To find the pressure for which the lattice parameter a of ZrCl4 (P2/c) equals 6.1247 Å within 0.0200 Å, we run a series of MACE-MPA-0+D3(BJ) calculations in MACE. The calculations are limited to a fixed set of settings, namely 0, 1.5, 3 and 6 GPa.

Our first run is at 1.5 GPa and gives 6.2141 Å. So far the value is too high. Since pressure usually shortens the lattice parameters, the next run moves to the side that this points to, with 6 GPa, and gives 5.9729 Å. A linear estimate through the two most recent results points to about 3.2 GPa. At 3 GPa, the nearest setting available, we get 6.1194 Å. This is close enough to the target of 6.1247 Å, within the tolerance, and the search ends after three runs.